For SiGe (zinc blende), the biaxial strain in the (110) plane giving a minimum direct gap of 0.68 eV within 0.05 eV is located with PW91 calculations in Elk 10.4.9. The calculations use structures previously relaxed with PBEsol. Computations were restricted to 0, +1.2, +2.4 and +3.6 %.

A first run at +1.2 % gives 1.32 eV.

Too high, but with one run the direction is unknown. A second run at +2.4 % gives 0.98 eV.

From a straight line through the last two results, the target lies at about +3.5 %. We run at +3.6 %, the nearest setting available, and obtain 0.65 eV.

This meets the target within tolerance, which ends the search.